The task is to find, among 10 crystals that contain zirconium, a crystal with a density of states near the Fermi level of 0.48 states/eV per atom, give or take 0.03 states/eV per atom. We compute the candidates one by one with PBE in CP2K 2026.2. We already have the volume per atom of every candidate from earlier calculations. The table shows them.

```
candidate         volume per atom (Å³)
ZrVSi2 (P4/mmm)                 17.331
Zr2NbO6 (I4/mmm)                10.923
ZrTiSiGe (Pmm2)                 17.413
CaZrPd2Sn2 (R3m)                23.992
ZrTiC2 (P-6m2)                  11.577
ZrHfC2 (R-3m)                   12.827
ZrTiN2 (Pmmn)                   10.870
ZrHf3C2N2 (C2/m)                12.225
ZrWSi3Ge (Amm2)                 15.504
ZrAl (R-3m)                     20.415
```

Among crystals that contain zirconium, volume per atom and density of states near the Fermi level mostly rise together: a larger volume per atom tends to mean a higher density of states near the Fermi level. This guides our choice.

First candidate: ZrTiC2, with 0.14 states/eV per atom. Since the result is too low, the next candidate has a larger volume per atom: ZrVSi2, at 17.331 Å³, giving 0.78 states/eV per atom. From the last two results, a straight line gives about 14.634 Å³ for the volume per atom. We take ZrWSi3Ge (15.504 Å³) and get 0.35 states/eV per atom. Summary: no hit. Expected volume per atom: between 15.504 Å³ and 17.331 Å³, based on the results and the search rule. Untried candidates in that range: none. Closest result: ZrWSi3Ge, with 0.35 states/eV per atom.